The aim is to identify, among 10 crystals of space group C2, a crystal whose volume per atom is 12.443 Å³ within 0.600 Å³. Calculations with PBEsol in VASP 6.6.1 are performed on one candidate at a time. The candidates and their known values of the mean atomic mass are presented in the following table.

| candidate | mean atomic mass (u) |
|---|---|
| LiCu4BiO4 | 53 |
| AlGa2As2P | 58 |
| V2MnCuTe7 | 101 |
| Si3TeO8 | 28 |
| TaNbC2 | 74 |
| ZnCd4Hg3Te8 | 134 |
| LaYSi2O7 | 36 |
| YScSi2O7 | 27 |
| GaIn3Te2Se2 | 103 |
| ZrTiFe2Pb2Bi2O12 | 64 |

For crystals of space group C2, the mean atomic mass and the volume per atom have been found to rise together in most cases, which informs the selection of the next candidate.

The first calculation concerns ZnCd4Hg3Te8 and yields a volume per atom of 33.498 Å³. The value lies above the target. The next candidate is therefore LaYSi2O7, with a lower mean atomic mass of 36 u, and its calculation yields 13.640 Å³. The last two results, taken along a straight line, suggest a mean atomic mass near 30 u. Among those not yet calculated, Si3TeO8 comes closest at 28 u. Its result is 15.540 Å³. For Si3TeO8, the result moved away from the target in spite of the rule of thumb. Evidently the mean atomic mass is not all that matters, and further candidates are considered. As the result is too high, YScSi2O7 is chosen next, its mean atomic mass of 27 u being lower. It produces 12.129 Å³. With this value the search is complete, as this crystal meets the requirement.